## Dependence of the mean nearest-neighbour distance of Hf3NbO8 (Pm-3m) on biaxial strain in the (001) plane

At which biaxial strain in the (001) plane does Hf3NbO8 (Pm-3m) attain a mean nearest-neighbour distance of 2.185 Å, to within 0.004 Å? This was determined from PET-OMat-S calculations performed with UPET. Calculations are available only at the following settings: -3, -1.5, 0, +1.5 and +3 %.

The search started at −1.5 % with a result of 2.175 Å.

Because stretching a crystal usually moves its atoms apart, a value that is too low indicates on which side the target lies. The next run was therefore made at +1.5 % and yielded 2.212 Å.

Drawing a straight line through the two most recent runs gives an estimate of about −0.7 %. The nearest setting available is 0 %, which yields 2.193 Å.

The search ends without a setting that meets the tolerance. The target of 2.185 Å falls between the results obtained at −1.5 % and 0 %, which are adjacent among the available settings. The nearest value, 2.193 Å, belongs to 0 %. A straight line between the two results would reach the target at about −0.7 %.

All of the calculations discussed in this section are listed below in the order of execution.

| strain (%) | mean nearest-neighbour distance (Å) |
|---|---|
| −1.5 | 2.175 |
| 1.5 | 2.212 |
| 0 | 2.193 |